Task: find which of 14 crystals that contain lanthanum had a shear modulus of 62.76 GPa, within 3.00 GPa. The shear modulus was calculated with MACE-MPA-0 in MACE 0.3.16, one candidate at a time. The mean nearest-neighbour distance of each candidate was already known from earlier calculations:

| candidate | mean nearest-neighbour distance (Å) |
|---|---|
| La3Ti2AlO9 (P4/mmm) | 2.0920 |
| Ba3LaBi2 (Immm) | 3.5856 |
| LaNbC2 (P4/mmm) | 2.4582 |
| La2CoO4 (I4/mmm) | 2.1439 |
| LaZnPt2 (P6_3/mmc) | 2.7847 |
| LaScMn2O6 (P-3m1) | 2.0163 |
| LaLuScAlO6 (R3) | 2.0427 |
| NaLaHf2O6 (P4/mmm) | 2.2103 |
| La2NiS4 (I4/mmm) | 2.6221 |
| La2YScO6 (Pm) | 2.1622 |
| KLaTi2O6 (Fm-3m) | 2.1247 |
| LaV2AgO6 (P4/mmm) | 2.0960 |
| La2AgAu4Pb (R-3m) | 3.0682 |
| La4Zr3O12 (R-3) | 2.1687 |

Earlier results for crystals that contain lanthanum showed that those with a larger mean nearest-neighbour distance mostly had a lower shear modulus. This guided the choice of candidates.

A first calculation on La2CoO4 gave a shear modulus of 55.75 GPa.

To bring the value up toward the target, a smaller mean nearest-neighbour distance was tried: LaLuScAlO6, at 2.0427 Å, which gave 62.12 GPa.

Its result lay within the tolerance, so this was the crystal looked for. The search ended after two runs.